### Search among crystals of space group Cm that contain nitrogen for a chosen longitudinal speed of sound

The question here is which of 9 crystals of space group Cm that contain nitrogen has a longitudinal speed of sound of 7.931 km/s, within 0.070 km/s. The longitudinal speed of sound was calculated with PET-MAD-S 1.6 in UPET, for one candidate at a time.

The table below lists the mean atomic mass of each candidate, which is already known.

| candidate | mean atomic mass (u) |
|---|---|
| ZrHfTi2N4 | 53 |
| Ga2In4As3N3 | 72 |
| Nb2V2N5 | 40 |
| Al4Ga2AsN5 | 33 |
| Ga5AsN4 | 48 |
| Al3GaPN3 | 28 |
| Y2ScInN4 | 49 |
| GaIn4BN6 | 52 |
| TaNb3As2N2 | 80 |

In earlier results for crystals of space group Cm that contain nitrogen, the mean atomic mass and the longitudinal speed of sound mostly move in opposite directions, so that a higher mean atomic mass goes with a lower longitudinal speed of sound. We use this to pick candidates.

The search begins with ZrHfTi2N4. Its longitudinal speed of sound is 7.152 km/s. The value lies below the target. A crystal with a lower mean atomic mass is therefore next: Nb2V2N5, whose mean atomic mass is 40 u. It gives 7.946 km/s. With this result, the crystal is identified after two runs.